The task is to find, among 14 crystals that contain palladium, the one with a maximum atomic spin moment of 0.790 μB within 0.100 μB. Calculations with PBE in FLEUR treat the candidates one by one. The geometries rest on a prior relaxation with PBEsol, a different method from the one used for the values. Each candidate already has a calculated density of states near the Fermi level from earlier work, listed here:

| candidate | DOS within 0.2 eV of the Fermi level (states/eV per atom) |
|---|---|
| MnFeNi3Pd3 (P4mm) | 0.68 |
| FePd3 (P4/mmm) | 0.75 |
| Fe2Ni2Pd3Pt (Amm2) | 0.79 |
| Fe2CoPd (P4/mmm) | 0.94 |
| Mn2Ni4PdPt (Pmmm) | 0.96 |
| MnFe3Pd2Pt2 (Pmmm) | 1.08 |
| Co2Pd (C2/c) | 0.95 |
| FeCo2Pd (P2/m) | 0.86 |
| Fe3Pd2Re3 (Amm2) | 0.85 |
| MnPdTe2 (P-3m1) | 0.51 |
| Co2PdPt (C2/m) | 1.04 |
| Ni2Pd (C2/c) | 1.58 |
| Ni5Pd (P2/m) | 1.60 |
| FePd (R-3m) | 0.84 |

For crystals that contain palladium, earlier results link a higher density of states near the Fermi level to a smaller maximum atomic spin moment in most cases. The choice of the next candidate follows this trend.

The first result, for Co2PdPt, is 1.910 μB. The result exceeds the target. The search moves to a higher density of states near the Fermi level and takes Ni2Pd (1.58 states/eV per atom), which gives 0.754 μB. This crystal is the one the search looks for, so the search stops here.